# The biaxial strain in the (010) plane at which Co8PdRu (P2/m) reaches a target density

This section looks at the density of Co8PdRu (P2/m). We look for the biaxial strain in the (010) plane where it equals 9.67 g/cm³, within 0.02 g/cm³. All runs use MACE-MPA-0 in MACE. Only the following settings are possible for the runs: -3, -2, -1 and 0 %.

We begin with a run at 0 %. It gives 9.55 g/cm³.

It is known that stretching a crystal usually lowers its density. The current value is too low, so the next setting was −1 %. This run gave 9.68 g/cm³. This result is within the tolerance. The search took two runs in total.